Which of these 16 crystals of space group P3m1 has a band gap of 0.43 eV, within 0.10 eV? We calculate the band gap one candidate at a time with MS2 in GPAW 26.7.0. Earlier calculations give the formation energy of each candidate. The table below lists them.

```json
[
  {"candidate": "Al3AsP2", "formation energy (eV/atom)": -0.71},
  {"candidate": "GaInSb2", "formation energy (eV/atom)": -0.08},
  {"candidate": "MgZnSe2", "formation energy (eV/atom)": -0.99},
  {"candidate": "YScN2", "formation energy (eV/atom)": -1.74},
  {"candidate": "Si5Sn", "formation energy (eV/atom)": 0.12},
  {"candidate": "InBN2", "formation energy (eV/atom)": 0.16},
  {"candidate": "Ga3As2P", "formation energy (eV/atom)": -0.36},
  {"candidate": "MgCd2SeS2", "formation energy (eV/atom)": -0.90},
  {"candidate": "GaAlSb2", "formation energy (eV/atom)": -0.18},
  {"candidate": "Si6GeSn5", "formation energy (eV/atom)": 0.17},
  {"candidate": "MgBeSe2", "formation energy (eV/atom)": -1.04},
  {"candidate": "Al2InAsP2", "formation energy (eV/atom)": -0.52},
  {"candidate": "CuPt", "formation energy (eV/atom)": -0.10},
  {"candidate": "AlSiP", "formation energy (eV/atom)": -0.46},
  {"candidate": "AlGaSbP", "formation energy (eV/atom)": -0.25},
  {"candidate": "ScAlN2", "formation energy (eV/atom)": -1.50}
]
```

Among crystals of space group P3m1, a higher formation energy has mostly gone with a smaller band gap in earlier results. That guides which candidate we try.

The first calculation, for AlSiP, gives a band gap of 1.47 eV. That is too high, so the next pick has a higher formation energy: Si5Sn, at 0.12 eV/atom. It gives 0.37 eV. So this crystal is the one we were looking for.